The task is to find, among 10 crystals of three elements, a crystal with a minimum direct gap of 1.855 eV, within 0.090 eV. Candidates are calculated one after another with SCAN+rVV10 in VASP 6.6.1. Structural relaxation was carried out beforehand, with HSE06.

The mean atomic mass is already known for each candidate and is listed below.

| candidate | mean atomic mass (u) |
|---|---|
| Zn3Hg2Se5 (Imm2) | 99.22 |
| Ba2MgAs2 (Cmc2_1) | 89.76 |
| CdPb5S6 (C2/m) | 111.73 |
| ZnSnO3 (R3c) | 46.42 |
| Ca2HfSe4 (I4/mmm) | 82.08 |
| BaTiS4 (C2/c) | 52.24 |
| TaZn2N3 (Cmc2_1) | 58.96 |
| LaBiO4 (C2/c) | 68.65 |
| MgSiO3 (Cmcm) | 20.08 |
| LaLuSe3 (Pnma) | 110.16 |

Earlier results for crystals of three elements show that those with a higher mean atomic mass mostly have a smaller minimum direct gap. This guides the choice of the next candidate. We begin with Ba2MgAs2, which gives 1.244 eV. The result falls short of the target. The next candidate therefore has a lower mean atomic mass: Ca2HfSe4 (82.08 u), which gives 0.631 eV. The result for Ca2HfSe4 moved away from the target, against the rule of thumb, so the mean atomic mass is not all that counts. The search continues. Since the value lies below the target, BaTiS4 follows, with its lower mean atomic mass of 52.24 u. It yields 1.796 eV. This agrees with the target of 1.855 eV within the tolerance, which identifies the crystal sought after three runs.